The task was to set the biaxial strain in the (001) plane so that Zn3BiP (Pmm2) had a density of 6.298 g/cm³, within 0.008 g/cm³. Calculations with PBE in GPAW 26.7.0 answered it. The answer had to come from runs at 0, +0.8, +1.6 and +2.4 %. Those were the only settings allowed.

The search began at 0 %, which gave 6.359 g/cm³.
So far the result was too high. It is known that stretching a crystal usually lowers its density. That pointed to +0.8 % as the next setting. The run gave 6.321 g/cm³.
A linear estimate put the target at about +1.28 %. The next run used +1.6 %, the nearest setting. Result: 6.279 g/cm³.
No setting met the tolerance. The target of 6.298 g/cm³ lay between the results of two neighbouring settings, +0.8 % and +1.6 %. Of the two, +1.6 % came closer, with 6.279 g/cm³. Joining the two results by a straight line gave about +1.24 % for the target.